Calculations at the PBEsol level in Quantum ESPRESSO were used to locate the share of S replaced by Se at which TaCu3S4 (P-43m) attains a volume per atom of 20.759 Å³, to within 0.090 Å³. Runs can be carried out only at 0, 25, 50, 75 and 100 %, with no intermediate settings.

The first run, at 0 %, gives 19.942 Å³.

With the first run placed at one end of the range of settings and its result too low, all remaining candidates lie on a single side. Among them, 50 % comes next, and it gives 20.779 Å³. The result lies close enough to 20.759 Å³ to fall within the tolerance, and no further runs are needed.